Which of 8 crystals that contain nitrogen reaches a minimum direct gap of 2.4 eV, within 0.1 eV? We compute candidates one by one using PBE+D2 in Quantum ESPRESSO. We take structures that were relaxed beforehand with r2SCAN, not with the method of these calculations. The mean atomic mass is already known for every candidate:

\begin{tabular}{lr}
\hline
candidate & mean atomic mass (u) \\
\hline
SiGe5N8 (Pm) & 35.9 \\
Al2BN3 (P6\_3mc) & 17.8 \\
NaSnN (P6\_3mc) & 51.9 \\
LiSnN (P6\_3mc) & 46.6 \\
Sc2BN3 (P6\_3mc) & 23.8 \\
In2BN3 (P6\_3mc) & 47.1 \\
Al2InN3 (Cmc2\_1) & 35.1 \\
Li4HN (I4\_1/a) & 7.1 \\
\hline
\end{tabular}

Within crystals that contain nitrogen, earlier results show that a higher mean atomic mass mostly means a smaller minimum direct gap. The search relies on this rule for these crystals only.

We begin the search at Al2InN3, which yields 1.6 eV.

Below target, so a lower mean atomic mass is next: Sc2BN3 (23.8 u) gives 2.5 eV.

This crystal is the one the search looks for, so it stops here.